We look for the biaxial strain in the (001) plane that gives MgS (rock salt) a density of 2.635 g/cm³, to within 0.010 g/cm³. Each run is a PBE calculation in CP2K. For this search, the available settings are -3, -1.5, 0, +1.5 and +3 %. Values in between cannot be calculated.

At 0 %, the first run gives 2.573 g/cm³.

Here the result is too low. It is known that stretching a crystal usually lowers its density. Following this, we try -1.5 %. It yields 2.632 g/cm³.

That is close enough to 2.635 g/cm³. The search stops after two runs.